### Searching crystals that contain molybdenum for a target product of resistivity and mean free path

Among 11 crystals that contain molybdenum, we look for one whose product of resistivity and mean free path equals 35.2 ×10⁻¹⁶ Ω m² to within 0.6 ×10⁻¹⁶ Ω m². The product of resistivity and mean free path is calculated with r2SCAN in VASP, one candidate after another.

The following table summarises the Fermi velocity for all candidates, as obtained in earlier calculations.

| candidate | structure | mean Fermi velocity (×10⁵ m/s) |
|---|---|---|
| TiMoC | P3m1 | 2.04 |
| WMoN2 | P3m1 | 3.74 |
| CuIrMo2 | Pmm2 | 4.13 |
| CuMo | P4/mmm | 5.92 |
| MoSiC2 | R3m | 3.19 |
| VMoC2 | R3m | 3.51 |
| TaMoC2 | R3m | 3.88 |
| Ru2Mo | I4/mmm | 4.40 |
| Nb2Mo | I4/mmm | 5.44 |
| WMoSiN | Pmm2 | 3.95 |
| Mo2SiC | Pmm2 | 4.04 |

Within crystals that contain molybdenum, earlier results show that a smaller product of resistivity and mean free path is mostly found together with a higher Fermi velocity, and we let this guide the choice.

The search opens with Nb2Mo, whose calculated product of resistivity and mean free path is 6.3 ×10⁻¹⁶ Ω m². To raise the result, a candidate with a lower Fermi velocity is selected: TiMoC (2.04 ×10⁵ m/s), giving 35.5 ×10⁻¹⁶ Ω m². This crystal thus meets the target of 35.2 ×10⁻¹⁶ Ω m² within the tolerance, and the search is complete after two runs.